Finding the biaxial strain in the (11-20) plane that gives LiAlO2 (R-3m) a set density

We want the biaxial strain in the (11-20) plane at which the density of LiAlO2 (R-3m) reaches 3.44 g/cm³, within 0.01 g/cm³. PBEsol calculations in VASP answer this. We restrict the search to the settings we can compute, which are -0.8, 0, +0.8 and +1.6 %.

Run one uses 0 % and yields 3.40 g/cm³.
Here stretching a crystal usually lowers its density. Our result is too low, so -0.8 % is the sensible next step. It yields 3.45 g/cm³.
This is close enough. We end the search here.
To hit 3.44 g/cm³ exactly, the setting would be about -0.640 %, by interpolation between the runs.